Goal: a band gap of 4.90 eV, within 0.20 eV, among 16 crystals that contain oxygen. Method: PBE+D2 in Quantum ESPRESSO, applied to one candidate after another. The geometries come from an earlier relaxation with r2SCAN.

Each candidate's mean atomic mass is known in advance, as follows:

| candidate | mean atomic mass (u) |
|---|---|
| YAlO3 (R32) | 33 |
| Si2SbAs3O14 (P3) | 31 |
| SiAs2O7 (P6_3/m) | 29 |
| In2Si2O7 (C2/m) | 36 |
| SiSbAsO7 (P6_3) | 34 |
| SrRuO3 (Pnma) | 47 |
| Nb2O5 (Pmmn) | 38 |
| TiRuO3 (R3c) | 39 |
| Nb2O5 (P2/m) | 38 |
| Nb2O5 (I4/mmm) | 38 |
| Si2Sb3AsO14 (P3) | 36 |
| Si2GeO6 (C222) | 25 |
| SiGeO4 (P2_1/c) | 27 |
| Ag2PdO2 (Immm) | 71 |
| Nb2O5 (Pbam) | 38 |
| TiRu3O8 (Immm) | 40 |

Earlier results on crystals that contain oxygen help here. Where the mean atomic mass is higher, the band gap is mostly smaller. The next candidate is chosen on this basis.

We calculate Nb2O5 (Pbam) first. Its band gap is 2.65 eV.

Too low. The next choice is Si2GeO6, whose mean atomic mass is lower, at 25 u. Its result is 4.77 eV.

This crystal is the one sought. The search took two runs.